This entry searches for the biaxial strain in the (0001) plane at which CsTiCl3 (P6_3/mmc) has a density of 3.39 g/cm³, within 0.01 g/cm³. All runs use PBE in VASP. Runs are available only at -1.5, -1, -0.5 and 0 %.

Run 1 at 0 % gives 3.33 g/cm³. The value so far is too low. Since stretching a crystal usually lowers its density, the next setting is -0.5 %. It gives 3.36 g/cm³. By a straight line through the last two results, the target lies near -1.00 %. So the next run is at -1 %. It gives 3.39 g/cm³. This meets the target of 3.39 g/cm³. No further runs.

Runs, in the order made:

```
strain (%),density (g/cm³)
0,3.33
-0.5,3.36
-1,3.39
```